Aim: the biaxial strain in the (001) plane that brings the volume per atom of AlP (zinc blende) to 20.590 Å³, within 0.020 Å³. Method: r2SCAN in VASP 6.6.1. My calculations are restricted to the settings -1, -0.5, 0, +0.5 and +1 %, so I cannot evaluate any value in between.

The first run, at 0 %, gives 20.485 Å³. So far the value is too low. It is known that stretching a crystal usually gives it more volume. I therefore choose +1 % as the next setting and obtain 20.690 Å³.

From a straight line through the last two results, I expect the target near +0.51 %. At +0.5 %, the nearest setting I can use, the result is 20.589 Å³. This is close enough to 20.590 Å³, so no further run is needed.